For RuWN (P4/nmm), the strain along [100] under uniaxial stress giving a density of 14.24 g/cm³ within 0.01 g/cm³ is located by calculations with r2SCAN in VASP 6.6.1. Calculations are available only at the following settings: -2.4, -1.2, 0, +1.2 and +2.4 %.

Run 1 is made at 0 % and gives 14.31 g/cm³.

It is known that stretching a crystal usually lowers its density. As the value was too high, the search moved to +1.2 %, and the result was 14.24 g/cm³. This is within the tolerance, and the search was stopped after two runs.